To find the share of W replaced by Ta at which WS2 (single layer) has a lattice parameter a of 3.150 Å (within 0.008 Å), I ran PBEsol calculations in VASP. Only 0, 33.3, 66.7 and 100 % are available as settings for the runs.

Starting at 100 %, the result is 3.298 Å. The opening run was at the limit of the settings and gave too high a value. All other settings are therefore on the same side, and 33.3 % came next. It returned 3.210 Å. That moved toward the target without reaching it, so the next run is at 0 %. It gives 3.146 Å. This is close enough to 3.150 Å, and the search ends after three runs.

All runs mentioned so far are collected below in the order they were run.

\begin{tabular}{lr}
\hline
share replaced (\%) & a (Å) \\
\hline
100 & 3.298 \\
33.3 & 3.210 \\
0 & 3.146 \\
\hline
\end{tabular}